The question is at which biaxial strain in the (100) plane the density of Si4Ge3Sn (Pm) reaches 4.15 g/cm³, within 0.01 g/cm³. I answer it with PET-MAD-S 1.6 calculations in UPET 0.3.1. The protocol allows runs at -1.5, -0.75, 0, +0.75 and +1.5 % and at no other settings.

Run 1 is at 0 %. It gives 4.10 g/cm³. The result so far is too low. Since stretching a crystal usually lowers its density, I move to -1.5 %, which gives 4.20 g/cm³.

A straight line through the last two runs reaches the target at about -0.75 %. The nearest available setting is -0.75 %, which gives 4.15 g/cm³. The result lies within the tolerance. I end the search after three runs.